Finding the thickness of a film with (11-20) faces at which Si3C (P3m1) reaches the wanted mean nearest-neighbour distance

The task is to find the thickness of a film with (11-20) faces giving Si3C (P3m1) a mean nearest-neighbour distance of 1.9767 Å, to within 0.0010 Å. Runs are done with PBEsol in GPAW. At present, runs can be done only at 5.1, 6.8, 8.4 and 10.1 Å.

At 10.1 Å, the first run gives 1.9988 Å.
Result of the first run: too high, at the end of the range of settings. The search therefore continues on the one remaining side, with 8.4 Å, which gives 1.9909 Å.
The last step went the right way but not far enough, so the next run is at 5.1 Å, further on. It gives 1.9739 Å.
The results at 5.1 Å and 8.4 Å bracket the target. A run at 6.8 Å, between the two, gives 1.9764 Å.
This meets the target: 6.8 Å, with 1.9764 Å, after four runs.

Summary of all runs so far, in the order they were made:

```json
[
  {"thickness (Å)": 10.1, "mean nearest-neighbour distance (Å)": 1.9988},
  {"thickness (Å)": 8.4, "mean nearest-neighbour distance (Å)": 1.9909},
  {"thickness (Å)": 5.1, "mean nearest-neighbour distance (Å)": 1.9739},
  {"thickness (Å)": 6.8, "mean nearest-neighbour distance (Å)": 1.9764}
]
```